### Picking, from crystals with the rock-salt structure, a crystal with a chosen minimum direct gap

Among 10 crystals with the rock-salt structure, we search for one with a minimum direct gap of 2.2 eV within 0.2 eV, calculating each candidate separately with PBEsol in Elk 10.4.9. Structural relaxation was not part of these runs: it had been done before with r2SCAN. The mean atomic mass of each candidate is already known and listed below.

\begin{tabular}{lr}
\hline
candidate & mean atomic mass (u) \\
\hline
PbS & 119.6 \\
AgI & 117.4 \\
LiF & 13.0 \\
AgCl & 71.7 \\
BaS & 84.7 \\
RbBr & 82.7 \\
LiCl & 21.2 \\
CaO & 28.0 \\
NaBr & 51.4 \\
LiBr & 43.4 \\
\hline
\end{tabular}

Earlier results for crystals with the rock-salt structure show that those with a higher mean atomic mass mostly have a smaller minimum direct gap. This guides the choice of the next candidate.

For CaO, the first candidate, the result is 3.9 eV. To bring the value down, NaBr is calculated (mean atomic mass 51.4 u, higher): 4.0 eV. For NaBr, the outcome runs against the tendency, so mean atomic mass does not account for everything. The search goes on. To bring the value down, RbBr is calculated (mean atomic mass 82.7 u, higher): 4.1 eV. Here the rule of thumb fails: RbBr lies further from the target, so more than mean atomic mass matters. The search proceeds. To bring the result down, the search picks a crystal with a higher mean atomic mass: PbS (119.6 u). It gives 0.3 eV. Too low, then. Next is BaS, whose mean atomic mass of 84.7 u is lower, and it yields 2.2 eV. Since this crystal meets the target, the search is complete after five runs.